This search looks for the share of Mg replaced by Sc at which the lattice parameter a of MgB2 (P6/mmm) hits 3.100 Å to within 0.003 Å, using PET-OMAD-S as implemented in UPET 0.3.1. The setup allows runs at 0, 25, 50, 75 and 100 % and at nothing in between.

At 25 % the result is 3.079 Å. That is too low, and a single run does not tell us which way to go, so we make a second run at 0 %. It gives 3.065 Å. We moved in the wrong direction. The next run is at 50 %, on the other side, and gives 3.099 Å. That meets the target of 3.100 Å within the tolerance, so no further runs are needed.

Below is the full list of runs, in the same order as they were made.

```
share replaced (%)  a (Å)
25                  3.079
0                   3.065
50                  3.099
```